### Tuning the minimum direct gap of AlGa2InO6 (Cm) by means of the biaxial strain in the (001) plane

At what biaxial strain in the (001) plane does the minimum direct gap of AlGa2InO6 (Cm) reach 2.053 eV, to within 0.010 eV? This is answered with a series of PBE calculations in VASP. Runs are possible at 0, +0.5, +1 and +1.5 % and at no other setting.

We start at 0 %, which gives 2.208 eV. The first run used a setting at the end of the available range, and its result was too high. Only settings on one side therefore remain, and the next to try is +0.5 %, which gives 2.128 eV. A linear estimate from the last two results puts the target at roughly +0.97 %, so the next run is at +1 %. It gives 2.046 eV. The result is close enough to 2.053 eV, and the search stops here after three runs.